### Candidate search by band gap across crystals that contain zirconium

This memo reports a search among 10 crystals that contain zirconium for one with a band gap of 1.813 eV, to within 0.200 eV. Candidates are calculated one after another with LDA using GPAW 26.7.0. Structures used here had been relaxed beforehand with PBE.

For guidance, the table gives the already known mean atomic mass of every candidate.

```json
[
  {"candidate": "Zr6BiSb (P-6m2)", "mean atomic mass (u)": 109.76},
  {"candidate": "ZrTiTa2Ir4Si4 (Pm)", "mean atomic mass (u)": 115.18},
  {"candidate": "KZrCuS3 (Cmcm)", "mean atomic mass (u)": 48.34},
  {"candidate": "Ca2ZrTiO6 (P4/mmm)", "mean atomic mass (u)": 31.52},
  {"candidate": "Ba2Zr2Se5S (Amm2)", "mean atomic mass (u)": 88.40},
  {"candidate": "ZrHf3O8 (Pmm2)", "mean atomic mass (u)": 62.89},
  {"candidate": "ZrHfSi2O8 (I-4m2)", "mean atomic mass (u)": 37.82},
  {"candidate": "Zr3Hf2Pb5O15 (R3m)", "mean atomic mass (u)": 76.27},
  {"candidate": "Ba2ZrNbO6 (P4/mmm)", "mean atomic mass (u)": 55.48},
  {"candidate": "ZrSi3O8 (P3m1)", "mean atomic mass (u)": 25.29}
]
```

Earlier results for crystals that contain zirconium show that those with a higher mean atomic mass mostly have a smaller band gap. This guides the choice of candidates.

1. Run 1: ZrHfSi2O8, with 4.578 eV.
2. Too high. Moving to a higher mean atomic mass, the next candidate is Ba2Zr2Se5S (88.40 u), which gives 0.000 eV.
3. The next choice follows a straight line through the last two results, which reaches the target at a mean atomic mass near 68.37 u. Nearest remaining is ZrHf3O8 (62.89 u), with 4.292 eV.
4. On a linear estimate, the target corresponds to a mean atomic mass of about 77.62 u. Running Zr3Hf2Pb5O15, the closest remaining candidate at 76.27 u, gives 2.938 eV.

After four runs, the search ends without a candidate. The guiding rule and the data collected place the required mean atomic mass between 76.27 u and 88.40 u, and no remaining untried candidate lies there. Closest result: Zr3Hf2Pb5O15, with 2.938 eV.